### Setting biaxial strain in the (110) plane to reach a chosen volume per atom in Zr4HfN5 (I4/mmm)

This brief records a search for the biaxial strain in the (110) plane that brings the volume per atom of Zr4HfN5 (I4/mmm) to 11.964 Å³, to within 0.020 Å³, using r2SCAN as implemented in VASP 6.6.1. Only the settings 0, +0.75, +1.5 and +2.25 % are accessible to the calculations.

The first run, at +0.75 %, gives 12.093 Å³.

At this stage the result is too high. It is known that stretching a crystal usually gives it more volume. The search therefore moves to 0 %, where the value is 11.950 Å³.

This lies within the tolerance, and the search ends here.

Interpolation between the calculated points gives about +0.073 % for a value of exactly 11.964 Å³.